The aim is to find a crystal among 16 crystals of space group P4/mmm that contain nitrogen whose elastic constant C11 is 454.6 GPa, accurate to 20.0 GPa. Candidates are run one at a time with PBE in CP2K. We already have the mean nearest-neighbour distances of all the candidates from earlier work:

```json
[
  {"candidate": "K2CaIN", "mean nearest-neighbour distance (Å)": 2.8378},
  {"candidate": "YAlN2", "mean nearest-neighbour distance (Å)": 2.2959},
  {"candidate": "Sc2InBiN4", "mean nearest-neighbour distance (Å)": 2.3748},
  {"candidate": "ScBN2", "mean nearest-neighbour distance (Å)": 2.1078},
  {"candidate": "YSc2InN4", "mean nearest-neighbour distance (Å)": 2.3415},
  {"candidate": "ScInN2", "mean nearest-neighbour distance (Å)": 2.3059},
  {"candidate": "ZrSiCN", "mean nearest-neighbour distance (Å)": 2.1742},
  {"candidate": "HfNbCN", "mean nearest-neighbour distance (Å)": 2.2426},
  {"candidate": "HfTiN2", "mean nearest-neighbour distance (Å)": 2.1995},
  {"candidate": "HfNbN2", "mean nearest-neighbour distance (Å)": 2.2375},
  {"candidate": "CaAg2IN", "mean nearest-neighbour distance (Å)": 2.5115},
  {"candidate": "YScN2", "mean nearest-neighbour distance (Å)": 2.3620},
  {"candidate": "GaInN2", "mean nearest-neighbour distance (Å)": 2.2702},
  {"candidate": "HfGeN2", "mean nearest-neighbour distance (Å)": 2.2771},
  {"candidate": "ZrHfN2", "mean nearest-neighbour distance (Å)": 2.2763},
  {"candidate": "TaNbCN", "mean nearest-neighbour distance (Å)": 2.2146}
]
```

Earlier results for crystals of space group P4/mmm that contain nitrogen show that those with a larger mean nearest-neighbour distance mostly have a lower elastic constant C11, which guides the choice.

A first calculation, for K2CaIN, yields an elastic constant C11 of 31.5 GPa. The result is too low. Choosing a smaller mean nearest-neighbour distance, we take YScN2, whose mean nearest-neighbour distance is 2.3620 Å, and get 353.0 GPa. The last two results, taken on a straight line, reach the target at a mean nearest-neighbour distance of approximately 2.2116 Å. The candidate closest to this value is TaNbCN (2.2146 Å), for which the result is 548.1 GPa. The linear estimate from the last two results is a mean nearest-neighbour distance of about 2.2852 Å. The closest remaining candidate is HfGeN2, at 2.2771 Å, which gives 324.1 GPa. From a straight line through the last two results, the mean nearest-neighbour distance we want is about 2.2407 Å. The nearest remaining candidate is HfNbCN (2.2426 Å), giving 543.7 GPa. The result is too high. Choosing a larger mean nearest-neighbour distance, we take ZrHfN2, whose mean nearest-neighbour distance is 2.2763 Å, and get 460.6 GPa. That makes this the crystal we were after, and the search is complete.